Calculations with PET-OMat-S in UPET are used to determine the biaxial strain in the (001) plane at which the mean nearest-neighbour distance of LiCo3O6 (C2/m) equals 1.9200 Å, within 0.0010 Å. Runs can be performed at -2, -1, 0, +1 and +2 %, and at no other setting.

Run 1 is made at 0 % and gives 1.9130 Å. It is known that stretching a crystal usually moves its atoms apart. As the value was too low, the search moved to +2 %, and the result was 1.9277 Å. The linear estimate from the last two runs is about +1.0 %. The run is made at +1 %, the nearest available setting, and gives 1.9203 Å. This lies within the tolerance of the target value, and the search ends here.

All runs are collected in the following table in the order of execution.

```json
[
  {"strain (%)": 0, "mean nearest-neighbour distance (Å)": 1.9130},
  {"strain (%)": 2, "mean nearest-neighbour distance (Å)": 1.9277},
  {"strain (%)": 1, "mean nearest-neighbour distance (Å)": 1.9203}
]
```